Which of 14 sheets that contain chlorine has an electron affinity of 4.05 eV, within 0.10 eV? I calculated the electron affinity with rev-vdW-DF2 in Quantum ESPRESSO 7.5, one candidate at a time. Here is the band gap of each candidate, as found in earlier calculations.

| candidate | form | band gap (eV) |
|---|---|---|
| PbHClO | 2 layers | 2.9 |
| WCl2O2 | 2 layers | 2.0 |
| ZnCl2 | 2 layers | 4.2 |
| Cd3Br4Cl2 | single layer | 3.3 |
| GeSnPCl | single layer | 1.1 |
| Ge2NCl | 2 layers | 1.0 |
| CdSiCl6 | single layer | 3.7 |
| ZrNCl | 2 layers | 1.8 |
| ZnGeCl6 | 2 layers | 2.3 |
| PbCl2 | single layer | 3.0 |
| AgPb4ClO4 | single layer | 2.7 |
| CdCl2 | parallel, Cl over Cd | 3.6 |
| CdSnCl4 | 2 layers | 2.9 |
| CaCl2 | 2 layers | 5.5 |

In earlier results for sheets that contain chlorine, a larger band gap is mostly paired with a smaller electron affinity. I used that pattern to decide which candidate to try.

1. The first candidate is Ge2NCl, and its electron affinity comes out as 4.81 eV.
2. The result is above the target, so I picked ZrNCl, whose band gap is larger at 1.8 eV. It gives 4.97 eV.
3. The result for ZrNCl moved away from the target, against the rule of thumb, so the band gap is not all that counts. I carried on with the search. Since the value is too high, I chose PbCl2, with a band gap of 3.0 eV, which is larger. The result is 4.50 eV.
4. A linear estimate points to a band gap of roughly 4.1 eV. Among the remaining crystals, ZnCl2 is closest at 4.2 eV, and its result is 3.74 eV.
5. Fitting a straight line to the last two results suggests a band gap of about 3.7 eV. The nearest remaining candidate, CdSiCl6 with 3.7 eV, gives 3.99 eV.

That meets the target of 4.05 eV, so this crystal is the one.